Step by step: matching a target density among crystals of two elements

We have 12 crystals of two elements, and we want to find one with a density of 3.7 g/cm³, within 0.4 g/cm³. The density is calculated with PBE in GPAW 26.7.0, one candidate at a time. The table below lists the mean atomic mass of each candidate, which is already known:

| candidate | mean atomic mass (u) |
|---|---|
| VAs (Pnma) | 63 |
| AlN (wurtzite) | 20 |
| Si3Sn (Pmn2_1) | 51 |
| TiNi (CsCl type) | 53 |
| ZnPb2 (I4/mcm) | 160 |
| InCu (P4/mmm) | 89 |
| NiPt (P4/mmm) | 127 |
| PbS2 (I4/mcm) | 90 |
| TaMo (CsCl type) | 138 |
| MgO2 (fluorite) | 19 |
| Hf2S (P6_3/mmc) | 130 |
| InSe (rock salt) | 97 |

Let us use what is already known about crystals of two elements. For these crystals, earlier results show that a higher mean atomic mass mostly comes with a higher density, and this helps us decide which candidate to try.

We begin the search with VAs. The result is 6.8 g/cm³. Since the value exceeds the target, the next candidate should have a lower mean atomic mass. The calculation for AlN, whose mean atomic mass is 20 u, gives 3.2 g/cm³. Since the value is too low, a crystal with a higher mean atomic mass is chosen next. This is Si3Sn, with 51 u, and it gives 3.5 g/cm³. Because this result is within the tolerance, this crystal is the one we were looking for.